There are 9 crystals that contain beryllium. We need one with a band gap of 4.5 eV within 0.3 eV. Each candidate is run separately with revTPSS in VASP 6.6.1. Before these calculations, the structures were relaxed with PBEsol.

Known mean atomic mass for all candidates:

```
candidate       structure  mean atomic mass (u)
La2YScBe4O10           P1                    34
KBe2BO3F2             R32                    17
Be5CdSb4            P-42m                    64
BeO              wurtzite                    13
ZrBeSi           P6_3/mmc                    43
ZnBe3Cd2Te3Se3       P31m                    78
ZnBe3Se4             P3m1                    51
LaYBe2O5               Cc                    36
Ta2Be              I4/mcm                   124
```

For crystals that contain beryllium, earlier results show a trend: those with a higher mean atomic mass mostly have a smaller band gap. The search uses this.

Ta2Be is calculated first and gives 0.0 eV. The result is below target. We move to a lower mean atomic mass and pick Be5CdSb4 (64 u). Result: 0.0 eV. Too low. Next is a crystal with a lower mean atomic mass: BeO, at 13 u. It gives 7.5 eV. The last two results, on a straight line, point to a mean atomic mass of about 33 u. La2YScBe4O10 (34 u) is nearest and gives 4.4 eV. The target was 4.5 eV. This crystal meets it, so the search stops.